We look for the pressure at which Cu (fcc) has a volume per atom of 10.01 Å³. A result within 0.08 Å³ of this counts as a match. All runs use r2SCAN in the unnamed plane-wave code. We cannot choose any setting we like here. The only ones we can run are -2, -1, 0, 0.9, 2.1, 4.5, 9, 15, 22.5 and 30 GPa.

As a starting point we choose 2.1 GPa, and the calculation gives 11.30 Å³. At this point the result is too high. Here a basic fact helps us: pressure lowers the volume per atom. Following it, we choose 15 GPa for the next run and obtain 10.60 Å³. The last two runs define a straight line, and that line reaches the target near 25.87 GPa. The closest setting on offer is 22.5 GPa. It gives 10.29 Å³. A straight line through the last two runs reaches the target at about 29.27 GPa. The nearest setting available is 30 GPa, and it gives 10.03 Å³. This is within the tolerance, so we stop. In total the search needed four runs.